The strain along [1-100] under uniaxial stress at which the density of SnC (P6_3mc) reaches 6.70 g/cm³, within 0.01 g/cm³, was determined by calculations with PBE in VASP 6.6.1. The settings at which runs are possible are limited to -2.4, -1.6, -0.8 and 0 %.

The first run, at 0 %, gave 6.61 g/cm³.
The run so far gave a value that is too low, and stretching a crystal usually lowers its density. This points towards −0.8 %, which was run next and gave 6.64 g/cm³.
A linear estimate from the last two runs puts the target at about −2.40 %, so the nearest setting available, −2.4 %, was used next. It gave 6.70 g/cm³.
This lies within the tolerance, and the search was stopped after three runs.

Below, each of the runs is listed in the order in which it was done.

```json
[
  {"strain (%)": 0, "density (g/cm³)": 6.61},
  {"strain (%)": -0.8, "density (g/cm³)": 6.64},
  {"strain (%)": -2.4, "density (g/cm³)": 6.70}
]
```